## CdS (zinc blende): finding the share of S replaced by Se for a given maximum zone-centre vibration frequency

The maximum zone-centre vibration frequency of CdS (zinc blende) is to be brought to 281.99 cm⁻¹, within 2.00 cm⁻¹, by choosing the share of S replaced by Se. Each run is a PBEsol calculation in VASP 6.6.1. We may carry out runs at 0, 25, 50 and 75 % and at no intermediate or additional settings.

A first calculation at 50 % yields 270.70 cm⁻¹. The value is below the target. With a single run the direction is unknown, so we try 25 %, which gives 277.30 cm⁻¹. Linearly, the target would lie at about 7 %. The closest setting available is 0 %. It gives 285.72 cm⁻¹. Between the neighbouring settings 0 % and 25 % the result passes 281.99 cm⁻¹, but neither comes within the tolerance. The best available is 0 %, giving 285.72 cm⁻¹. Drawing a straight line between the two results, the target would be reached at about 11 %.